For Si3Ge3N8 (Imm2), the strain along [100] under uniaxial stress is sought at which the minimum direct gap comes to 2.24 eV (within 0.01 eV). The runs use optB86b-vdW in VASP. The crystal structures were relaxed beforehand with PBE. Runs are possible only at the following settings: -4.5, -3, -1.5 and 0 %.

First run: 0 %, giving 2.07 eV. The value from the first run, taken at an end of the range, is too low. This leaves the settings on one side only, and -3 % comes next, giving 2.25 eV. That is within the tolerance. The search stops here, after two runs. Interpolation between the runs puts exactly 2.24 eV at about -2.83 %.